This page records a search among 9 crystals of three elements for a minimum direct gap of 1.02 eV (tolerance 0.06 eV). Each candidate was calculated individually with PBE as implemented in GPAW 26.7.0. The crystal structures used here had previously been relaxed with PBEsol.

Each candidate is listed below together with its known mean atomic mass.

| candidate | structure | mean atomic mass (u) |
|---|---|---|
| Li2TiO3 | C2/c | 18 |
| GeSnO4 | P2_1/c | 43 |
| Zn5SeS4 | Cm | 53 |
| GaAlP2 | Pmn2_1 | 40 |
| WSiO5 | Pm | 42 |
| HfWO5 | Pmn2_1 | 63 |
| ZrHfO4 | Cmmm | 56 |
| ZnGa2Se4 | I-4 | 74 |
| K2AuAs | Cmcm | 88 |

Earlier results for crystals of three elements show that those with a higher mean atomic mass mostly have a smaller minimum direct gap. This tendency guides the choice of the next candidate.

Starting with ZrHfO4, the result is 3.70 eV.

The value lies above the target. K2AuAs, whose mean atomic mass is higher at 88 u, is therefore calculated next and gives 1.00 eV.

Since the value is within the tolerance, this crystal is identified as the one sought, and no further candidates need to be examined.